**The density of Pb3Se2S (Immm) as a function of biaxial strain in the (001) plane**

We look for the biaxial strain in the (001) plane that brings the density of Pb3Se2S (Immm) to 7.924 g/cm³, to within 0.010 g/cm³, calculating with r2SCAN+rVV10 in the unnamed code. The settings available for the runs were 0, +1.2, +2.4 and +3.6 %, and no others.

At 0 %, the first calculation gives 8.013 g/cm³. The value so far is too high. Since stretching a crystal usually lowers its density, the next setting should lie on the side that corrects this, so we try +2.4 %, which gives 7.846 g/cm³.

A linear estimate from the last two runs puts the target near +1.3 %, so we run at +1.2 %, the closest setting available, and get 7.926 g/cm³. That is close enough to the target of 7.924 g/cm³, and the search stops after three runs.

The table below lists all the runs described above, in the order in which they were made.

| strain (%) | density (g/cm³) |
|---|---|
| 0 | 8.013 |
| 2.4 | 7.846 |
| 1.2 | 7.926 |